To identify the pressure giving a lattice parameter a of 6.5322 Å (tolerance 0.0020 Å) for Sn3Se4S2 (R3), we performed PBE+D3(BJ) calculations in Quantum ESPRESSO 7.5 at several settings. Runs are available at 0, 0.5, 1, 1.5 and 2 GPa and at no other settings.

At 2 GPa, the calculated value is 6.5095 Å. Because pressure usually shortens the lattice parameters, a result that is too low points towards 1.5 GPa. The calculation at that setting gives 6.5207 Å. From the last two runs, a linear estimate puts the target at approximately 0.99 GPa. At 1 GPa, the closest available setting, the value is 6.5321 Å. The search therefore ends at 1 GPa, with 6.5321 Å, after three runs.

For completeness, the calculations are collected in the following table in chronological order.

| pressure (GPa) | a (Å) |
|---|---|
| 2 | 6.5095 |
| 1.5 | 6.5207 |
| 1 | 6.5321 |